Our aim was to tune the pressure until the volume per atom of Sr2TiIrS6 (I4/m) came within 0.1 Å³ of 20.6 Å³. All runs were done in UPET 0.3.1 with PET-OMat-S. The runs were limited to 0, 1.5, 3 and 6 GPa, so no other settings were available to us.

We started at 0 GPa and got 21.0 Å³. Our current value is too high. From physics we expect that pressure lowers the volume per atom. Following that, we chose 3 GPa, and it gave 20.2 Å³. From a straight line through the last two runs we expect the target at about 1.5 GPa. The nearest setting is 1.5 GPa, giving 20.6 Å³. We stopped here, since this result is within the tolerance. In total the search took three runs.